# Screening of sodium-doped crystals for a target maximum gap near the Fermi level

Among 12 sodium-doped crystals, a crystal with a maximum gap near the Fermi level of 1.1 eV ± 0.2 eV is sought. Candidates are calculated one by one with r2SCAN in the unnamed code. For each candidate, the distance to the site's neighbours from earlier calculations is as follows.

```
candidate   crystal structure                      defect  mean distance to neighbours (Å)
SnS                      Pnma  Na-doped, cell of 32 atoms                             2.80
MgSe                 wurtzite  Na-doped, cell of 36 atoms                             2.80
HfO2                   P2_1/c  Na-doped, cell of 24 atoms                             2.31
CdAs2                  I4_122  Na-doped, cell of 24 atoms                             2.86
MgSiN2                 Pna2_1  Na-doped, cell of 32 atoms                             2.29
Mg2AlAgS4               I-42m  Na-doped, cell of 40 atoms                             2.65
Mg2InSbN4              Pmn2_1  Na-doped, cell of 64 atoms                             2.30
Li2S             antifluorite  Na-doped, cell of 48 atoms                             2.60
SnPb2TeSe2               Immm  Na-doped, cell of 30 atoms                             3.11
Sc4C3                   I-43d  Na-doped, cell of 28 atoms                             2.45
MgGeO3                    R-3  Na-doped, cell of 40 atoms                             2.23
SiN2                     Pa-3  Na-doped, cell of 48 atoms                             2.12
```

The selection uses a trend seen in earlier results for sodium-doped crystals: a larger distance to the site's neighbours mostly comes with a smaller maximum gap near the Fermi level.

Starting with Na-doped CdAs2 gives 0.8 eV. The result is too low. Na-doped SnS, with a smaller distance to the site's neighbours of 2.80 Å, follows and gives 1.0 eV. With 1.0 eV, Na-doped SnS lies within the tolerance. The search ends after two runs.